## Finding the strain along [100] under uniaxial stress that gives SiGeN2O (Cc) a chosen uniaxial stress

The task: find the strain along [100] under uniaxial stress at which SiGeN2O (Cc) has a uniaxial stress of 3.15 GPa, to within 0.40 GPa. We compute with PBE in VASP. Runs are possible at -2, -1, +1 and +2 %, and at no other setting.

At −2 %, the first calculation yields −3.89 GPa. We know that more stretching needs more tensile stress. With the current value too low, this points to +1 %, which yields 2.09 GPa. A straight line through the last two runs reaches the target at about +1.5 %. The nearest available setting, +2 %, gives 4.17 GPa. We find no setting that satisfies the tolerance. The target 3.15 GPa falls between the results of the adjacent settings +1 % and +2 %. The nearer one is +2 %, at 4.17 GPa, and a straight line through both results crosses the target at about +1.5 %.

The table lists every run described above, in the order in which we make them.

| strain (%) | uniaxial stress (GPa) |
|---|---|
| −2 | −3.89 |
| 1 | 2.09 |
| 2 | 4.17 |